The aim is to find, among 16 crystals that contain magnesium, one with a minimum direct gap of 1.134 eV, within 0.100 eV. Candidates are calculated one after another with LDA in GPAW.

Known values of the mean nearest-neighbour distance, from earlier calculations, are listed for each candidate below.

```
candidate,mean nearest-neighbour distance (Å)
MgZnO2 (Pmn2_1),1.9399
LuYMgO4 (I4mm),1.9865
Mg2TeSe (R3m),2.5977
Mg6Te2SeS3 (P3m1),2.4933
MgHgS2 (P-4m2),2.4457
MgZn2SeS2 (I-4m2),2.3439
MgC2 (I4/mmm),1.5548
MgTiB2O6 (R-3),1.5017
Mg2NbAlO6 (Fm-3m),2.0001
MgCdSn2P4 (I-4),2.5008
MgZnCd2S4 (P3m1),2.3900
Mg2PBr (R3m),2.4675
MgZnCdTe3 (P3m1),2.6702
MgSO4 (I-4),1.5463
MgCdSnS3 (P3m1),2.6645
MgZn3Cd2O6 (P3m1),1.9637
```

Earlier results for crystals that contain magnesium show that those with a larger mean nearest-neighbour distance mostly have a smaller minimum direct gap. This guides the choice of the next candidate. LuYMgO4 is calculated first. The result is 3.249 eV. The value lies above the target, so the next candidate needs a larger mean nearest-neighbour distance. Mg2TeSe, with 2.5977 Å, gives 1.676 eV. The result is above the target. A crystal with a larger mean nearest-neighbour distance is next, MgZnCdTe3 at 2.6702 Å, and it gives 0.982 eV. Joining the last two results by a straight line suggests a mean nearest-neighbour distance of about 2.6543 Å. MgCdSnS3, at 2.6645 Å, is the nearest remaining candidate and gives 1.077 eV. This crystal meets the target, which ends the search after four runs.